The aim of this part is to find the biaxial strain in the (100) plane at which the minimum direct gap of Al8Te2Se3S3 (Cm) reaches 1.105 eV, to within 0.020 eV, using rev-vdW-DF2 calculations in VASP 6.6.1. Only the settings -2.25, -1.5, -0.75 and 0 % were available for the runs.

I started with a run at -2.25 %, which gives 0.869 eV. A value below the target was obtained in the first run, which used a setting at one end of the range. The search is therefore continued on the one remaining side, with -0.75 %. The result is 1.108 eV. Since this result lies within the tolerance, the search was complete after two runs.